On the biaxial strain in the (001) plane required for a given in-plane stress of ScAlN2 (P4/mmm)

The aim is to find the biaxial strain in the (001) plane at which the in-plane stress of ScAlN2 (P4/mmm) equals -10.94 GPa, within a tolerance of 0.90 GPa. The calculations use WC in Quantum ESPRESSO 7.5. The set of settings at which calculations were possible is limited to -2, -1, +1 and +2 %.

The starting point is -1 %, for which the calculation returns -4.90 GPa.

At this stage the result is too high. It is known that more stretching needs more tensile stress, and the search therefore moves to -2 %. This setting gives -10.41 GPa. With this result inside the tolerance, the search is complete after two runs.